## Screening crystals that contain tin for a target elastic constant C13

Target: an elastic constant C13 of 51.39 GPa, within 3.00 GPa. Candidates: 14 crystals that contain tin. Method: PET-MAD-S 1.6 in UPET, one candidate per run. The mean nearest-neighbour distance of the candidates, from earlier calculations, is listed below.

```
candidate    structure  mean nearest-neighbour distance (Å)
GeSn2S3          P-3m1                               2.8253
Cu3Au2PdSn6         R3                               2.6219
PdSnBr6            R-3                               2.6075
Li2MgGe2Sn         R3m                               2.6700
Si4Ge7Sn3          R3m                               2.4699
AgSn2As2          R-3m                               2.7500
HgSnTeSe        P4/mmm                               2.9739
Sn3N4           P6_3/m                               2.0340
InAg9SnBi         P3m1                               2.9615
GeSn3C2           P3m1                               2.2592
Cu2HgSnTe4         I-4                               2.6402
Al3Pd4Sn            R3                               2.5972
SnO2            rutile                               2.0591
SrSn2           P6/mmm                               3.1415
```

Among crystals that contain tin, those with a larger mean nearest-neighbour distance mostly have a lower elastic constant C13, according to earlier results. The search uses this trend.

The search begins with SrSn2, which gives 16.86 GPa. Since this is too low, a crystal with a smaller mean nearest-neighbour distance is taken next: AgSn2As2, with a mean nearest-neighbour distance of 2.7500 Å, which gives 33.04 GPa. By a straight line through the last two points, the target lies near a mean nearest-neighbour distance of 2.3060 Å. We take GeSn3C2, with 2.2592 Å, and obtain 52.70 GPa. The tolerance is met. The search is complete after three runs.